**Finding the share of S replaced by Se that gives SnS2 (Fd-3m) a chosen Debye temperature**

We look for the share of S replaced by Se that brings the Debye temperature of SnS2 (Fd-3m) to 223 K within 4 K, using SevenNet-l3i5 in SevenNet. Runs are possible at 0, 25, 62.5, 75 and 100 %, and at no other setting.

A first run at 100 % returns 170 K.

The run at the extreme setting returns a value below the target. This leaves settings on one side only, and the next candidate there is 75 %. It yields 184 K.

A straight line through the last two runs reaches the target at about 5 %. The nearest available setting, 0 %, gives 252 K.

The last two runs, joined by a straight line, reach the target near 32 %. The run at 25 %, the nearest setting, returns 224 K.

With this run the target 223 K is met within the tolerance. The search is complete after four runs.